We search for the biaxial strain in the (0001) plane that brings the band gap of AlP (wurtzite) to 1.838 eV, within 0.008 eV, using PBEsol calculations in Quantum ESPRESSO 7.5. The available settings are limited to -1, 0, +1 and +2 %.

At 0 %, the first run yields 1.817 eV. This lies below the target. To find the direction, a second run is made at +2 %, which gives 1.657 eV. The result moved away from the target, so the next run is at -1 %, on the other side, giving 1.836 eV. This lies within the tolerance, and the search is complete.